We search 11 crystals of three elements for one with a minimum direct gap of 5.152 eV. A deviation of up to 0.200 eV is accepted. Each candidate is calculated in turn with QSGW in VASP. All structures had already been relaxed with r2SCAN. This is a different method from the one used for the values.

For every candidate, the mean atomic mass is known beforehand. The following table gives it.

```
candidate     structure  mean atomic mass (u)
ScSbO4             Cmmm                    38
LiInS2            I-42d                    46
NbGaPt     half-Heusler                   119
Ca2MgO3           P-3m1                    25
AlInAs2            P3m1                    73
Mg2SeS            P-4m2                    40
NbInPt     half-Heusler                   134
Zr2CN4            P-3m1                    36
LiAlS2            I-42d                    25
LaAlO3             R-3c                    43
Ti2CN4            P-3m1                    23
```

Earlier results for crystals of three elements help here. In them, mean atomic mass and minimum direct gap mostly move in opposite directions. The choice of candidate follows from this.

1. NbGaPt is the first candidate. It gives a minimum direct gap of 0.914 eV.
2. The value lies below the target. So the next candidate should have a lower mean atomic mass. We take LiInS2, whose mean atomic mass is 46 u. The result is 4.212 eV.
3. This is below the target. A lower mean atomic mass should help. Ca2MgO3 has a mean atomic mass of 25 u, and its result is 7.795 eV.
4. A linear estimate from the last two results points to a mean atomic mass of about 40 u. The closest remaining candidate is Mg2SeS, with 40 u. Its result is 5.144 eV.

At 5.144 eV, Mg2SeS meets the target. This took four runs.